Selecting from crystals of space group P3m1 a crystal with a required shear modulus

Which of 13 crystals of space group P3m1 has a shear modulus of 30.2 GPa, within 0.6 GPa? To find out, the shear modulus was calculated for one candidate after another with Stillinger-Weber in LAMMPS 22 Jul 2025.

Values of the mean nearest-neighbour distance from earlier calculations are available for all the candidates and are listed in the table.

```
candidate     mean nearest-neighbour distance (Å)
Cd3Te2S                                      2.66
Cd4TeSe2S                                    2.61
Hg4SeS3                                      2.55
Hg4Se3S                                      2.59
Hg3TeSeS                                     2.62
Zn3Te2S                                      2.50
Zn3CdTeS3                                    2.42
Cd4Hg2Te3Se3                                 2.67
Hg8SeS7                                      2.54
Cd3Hg5S8                                     2.53
Zn2HgTeSe2                                   2.51
Zn5CdTe5S                                    2.58
Hg3Te2S                                      2.66
```

In earlier results for crystals of space group P3m1, the mean nearest-neighbour distance and the shear modulus mostly move in opposite directions, with a larger mean nearest-neighbour distance going with a lower shear modulus, and this guided the choice. The calculation for Zn5CdTe5S, the first candidate, gives 22.4 GPa. As this is too low, a crystal with a smaller mean nearest-neighbour distance was needed, and Zn3Te2S, at 2.50 Å, gives 32.0 GPa. A linear estimate based on the last two results suggests a mean nearest-neighbour distance of about 2.52 Å. Of the remaining crystals, Cd3Hg5S8 (2.53 Å) lies nearest to this, and its result is 29.9 GPa. This is close enough to 30.2 GPa to meet the tolerance, so this crystal is the one that was wanted.